Finding a crystal with a given volume per atom among crystals of two elements

Among 8 crystals of two elements, we look for a volume per atom of 14.5 Å³ within 0.3 Å³. Candidates are run one after another with LDA in SIESTA.

Below, every candidate appears with its known mean atomic mass.

| candidate | mean atomic mass (u) |
|---|---|
| GeTe (zinc blende) | 100.1 |
| Cr2In (I4/mmm) | 72.9 |
| RhRu2 (CdI2 type) | 101.7 |
| W2Ge (P-31m) | 146.8 |
| Zr4H5 (P-42m) | 41.1 |
| MoSe2 (P6_3/mmc) | 84.6 |
| Al2Ir (antifluorite) | 82.1 |
| NbN (rock salt) | 53.5 |

Among crystals of two elements, a higher mean atomic mass has mostly gone with a larger volume per atom in earlier results, and the search uses this as a guide.

Starting from MoSe2, the calculated volume per atom is 19.7 Å³.

Above target, so we choose a lower mean atomic mass. Cr2In (72.9 u) gives 13.8 Å³.

A straight line through the last two results puts the target at a mean atomic mass of about 74.3 u. Of the candidates left, Al2Ir comes nearest with 82.1 u, and it gives 16.3 Å³.

After three runs, no untried candidate has a mean atomic mass between 72.9 u and 82.1 u, which is the range where the results and the search rule place the wanted crystal. Closest was Cr2In, with 13.8 Å³.